Finding the pressure that gives Ga2In4As5P (P3m1) the wanted mean nearest-neighbour distance

The goal is a mean nearest-neighbour distance of 2.492 Å for Ga2In4As5P (P3m1), within 0.003 Å. We change the pressure and calculate the mean nearest-neighbour distance with PBEsol, using VASP. Only the settings 0, 1.5, 3 and 4.5 GPa can be used for the runs.

The first run is at 0 GPa. It gives 2.526 Å. So far the result is too high. We use a known fact here: pressure usually brings the atoms closer together. This points to 3 GPa, which gives 2.490 Å. This is close enough to 2.492 Å. We stop after two runs. Between the runs, interpolation gives exactly 2.492 Å at about 2.83 GPa.